Target lattice parameter a for K2CO3 (C2/c): a search over share of C replaced by B

The aim is to find the share of C replaced by B at which K2CO3 (C2/c) has a lattice parameter a of 5.5761 Å, to within 0.0010 Å. I use PBEsol in the unnamed code. I can run calculations only at the following settings: 0, 8.33, 12.5 and 25 %.

Starting at 8.33 %, I get 5.5846 Å.

This is too high. A single run does not tell me the direction, so I add a run at 25 % and get 5.5970 Å.

The value moved away from the target, so I go the other way, to 0 %. It gives 5.5764 Å.

That is within the tolerance, so the search ends here.